For MnGaPd2 (Heusler), we look for the pressure that brings the mean nearest-neighbour distance to 2.5829 Å, allowing a deviation of 0.0040 Å, and we do so by running r2SCAN calculations in VASP. In answering this, we are restricted to the settings at which a run can be made, namely 0, 5, 10 and 20 GPa.

We begin at 0 GPa, where the calculation yields 2.6686 Å.

We know that pressure usually brings the atoms closer together. With the current value too high, this points us toward 5 GPa, and the run there gives 2.6421 Å.

If we draw a straight line through the last two results, it meets the target at roughly 16.2 GPa. We therefore run at 20 GPa, the closest setting available, and obtain 2.5804 Å.

This meets the target of 2.5829 Å within the tolerance, which brings the search to an end.